This search determined the biaxial strain in the (001) plane at which the mean nearest-neighbour distance of Cu3Ag3SnSb (Pmm2) equalled 2.7476 Å within 0.0010 Å, using PET-OMAD-S in UPET. The available settings were limited to -1, 0, +1 and +2 %, and no runs were made at other values.

The run at 0 % came first and gave 2.7425 Å. The value so far was too low. Since stretching a crystal usually moves its atoms apart, the next run used +2 %, which gave 2.7531 Å. The straight line through the two most recent results crossed the target near +1.0 %. At +1 %, the nearest available setting, the result was 2.7480 Å. With this value inside the tolerance, the search was complete after three runs.